Finding the pressure at which Re2Mo2SeS7 (P3m1) reaches a target lattice parameter c

Target: a lattice parameter c of 24.228 Å for Re2Mo2SeS7 (P3m1), within 0.020 Å. Setting to vary: pressure. Each value is calculated with rVV10 in the unnamed code. The setting is limited to a fixed set. It can take 0, 0.5, 1 and 1.5 GPa, and nothing in between.

We start at 0 GPa. The result is 24.579 Å. The current result is too high. We know that pressure usually shortens the lattice parameters. So we move to 0.5 GPa. The result there is 24.420 Å. The linear estimate from the last two runs is about 1.10 GPa. We take 1 GPa, the closest available setting. The result is 24.285 Å. That moved toward the target but did not reach it. We continue to 1.5 GPa, which gives 24.166 Å. No setting meets the target. 1 GPa and 1.5 GPa are neighbours, and 24.228 Å lies between their results. Neither result is within the tolerance. The closest is 1 GPa, with 24.285 Å. A straight line between the two results reaches 24.228 Å at about 1.24 GPa.